The question is which of 10 crystals that contain hydrogen reaches a product of resistivity and mean free path of 11.1 ×10⁻¹⁶ Ω m², give or take 0.5 ×10⁻¹⁶ Ω m². Each candidate gets its own r2SCAN calculation in the unnamed code.

The table below collects the volume per atom of the candidates, as found in earlier calculations.

| candidate | structure | volume per atom (Å³) |
|---|---|---|
| NiH | rock salt | 6.23 |
| HfH2 | I4/mmm | 8.62 |
| TiH2 | I4/mmm | 7.10 |
| TiH2 | rutile | 8.16 |
| ZrH | P4_2/mmc | 13.11 |
| LuH2 | fluorite | 10.37 |
| TiH2 | fluorite | 7.12 |
| MoH2 | fluorite | 7.07 |
| NbH2 | fluorite | 7.83 |
| LaH2 | fluorite | 15.16 |

In crystals that contain hydrogen, the trend from earlier results is that the product of resistivity and mean free path is mostly larger where the volume per atom is larger. We'll let that guide the choice.

Starting with HfH2, the result is 18.9 ×10⁻¹⁶ Ω m². The value being too high, the search turns to NiH, which has a smaller volume per atom (6.23 Å³). Its calculated value is 7.0 ×10⁻¹⁶ Ω m². Fitting a straight line through the last two results, we'd want a volume per atom of roughly 7.05 Å³. MoH2 comes closest among the rest at 7.07 Å³. It gives 5.8 ×10⁻¹⁶ Ω m². So MoH2 took us further from the target, even though volume per atom said otherwise. Volume per atom is only a rough guide, and the search continues. Since the result is below the target, we pick TiH2 (rutile) with its larger volume per atom of 8.16 Å³. That gives 32.6 ×10⁻¹⁶ Ω m². A linear estimate from the last two runs points to a volume per atom of around 7.29 Å³. So next is TiH2 (fluorite), at 7.12 Å³, and the result is 10.8 ×10⁻¹⁶ Ω m². So this is the crystal we were looking for.